# A target band gap among crystals of four elements

This search goes through 13 crystals of four elements to find one with a band gap of 2.66 eV, within 0.10 eV. Candidates are calculated one by one with LDA, using GPAW. The following table gives the mean nearest-neighbour distance of the candidates, taken from earlier calculations.

```
candidate     structure  mean nearest-neighbour distance (Å)
LaYV2O8           I-4m2                                1.799
BeGaAgS3            P-1                                2.156
Ga3Au2Ir2Si3         Pm                                2.481
Ta2VMoSi8        P4/mmm                                2.573
AlGaIn2Sb4        I-42m                                2.673
TaSn2Se3S3         P3m1                                2.575
ScAl2BiO6         I-42m                                1.950
Mn6NiIrN2        P4/mmm                                1.973
Ca2ScTaO6         Fm-3m                                2.119
VW2MoSi8         P4/mmm                                2.547
BaCuSF           P4/nmm                                2.469
Mg6ZnCdSe8         Cmmm                                2.677
AlCdPS              R3m                                2.347
```

Among crystals of four elements, a larger mean nearest-neighbour distance mostly goes with a smaller band gap, as earlier results show. We use this to choose among the candidates.

The first candidate is TaSn2Se3S3. Its band gap comes out as 0.00 eV.

The result is below the target. The next choice is a crystal with a smaller mean nearest-neighbour distance: ScAl2BiO6, at 1.950 Å. It gives 2.66 eV.

This result is within the tolerance, so this is the crystal being sought.